We calculate the isotopically pure lattice thermal conductivity at 300 K of ZnO (wurtzite) with PET-OMat-S+D3(BJ) in UPET 0.3.1 at several values of the biaxial strain in the (0001) plane, and stop when it reaches 49.5 W/(m K) within 0.3 W/(m K). We restrict the search to 0, +0.75, +1.5 and +2.25 %, since the setup allows runs at these settings only.

We begin with a run at 0 %, which gives 52.4 W/(m K). At the outermost setting the first run gives a value that is too high. The remaining candidates all lie on one side, and the next run, with +0.75 %, gives 51.4 W/(m K). The last two runs define a straight line that meets the target at roughly +2.17 %. We take +2.25 %, the nearest available setting, and obtain 46.1 W/(m K). A straight line through the last two runs reaches the target at about +1.29 %. The nearest available setting is +1.5 %, and it gives 49.3 W/(m K). That meets the tolerance, and the search for 49.5 W/(m K) ends here.

The following table collects every run from the steps above in the order we carried them out.

```
strain (%),"lattice thermal conductivity at 300 K, single isotopes (W/(m K))"
0,52.4
0.75,51.4
2.25,46.1
1.5,49.3
```